The question is at which pressure the lattice parameter c of AlIn2As2P (Cm) reaches 5.751 Å. A tolerance of 0.006 Å is allowed. Calculations with LDA in VASP 6.6.1 answer it. The available settings are 0, 1.5, 3 and 4.5 GPa. No others can be used.

At 0 GPa, the first run yields 5.828 Å.

The value so far is too high. We know that pressure usually shortens the lattice parameters. The next setting is therefore 3 GPa. It gives 5.750 Å.

This is within the tolerance. The search ends.

Interpolated between runs, the exact target of 5.751 Å lies near 2.96 GPa.